Using MACE with MACE-MPA-0, we calculate the formation energy of 9 crystals of space group Amm2 one at a time, until one reaches -0.757 eV/atom within 0.100 eV/atom.

From earlier calculations, the mean nearest-neighbour distance of each candidate is already known. The values are listed below.

```
candidate	mean nearest-neighbour distance (Å)
Ni2PdPt3Si3	2.40
La2PdPtSi4	2.63
Hf3Ta5N8	2.22
AlGaB2N4	1.70
ScNbGa2Sb2	2.81
La2Al4Ag3Pd3	2.74
Ba3ZrNbSnO9	2.25
AlIn3AsP3	2.51
MgHfTiO5	1.97
```

The choice is guided by what earlier results show for crystals of space group Amm2. Within this group, a larger mean nearest-neighbour distance mostly comes with a higher formation energy.

Our starting candidate is Ba3ZrNbSnO9. Its formation energy turns out to be -2.881 eV/atom. This is too low, so we turn to a crystal with a larger mean nearest-neighbour distance: La2Al4Ag3Pd3, whose mean nearest-neighbour distance is 2.74 Å. It gives -0.619 eV/atom. The last two results give a linear estimate. The target should lie at a mean nearest-neighbour distance of about 2.71 Å. Among those left, La2PdPtSi4 is closest at 2.63 Å. It yields -0.791 eV/atom. This is close enough to the target, so we have found the crystal in question.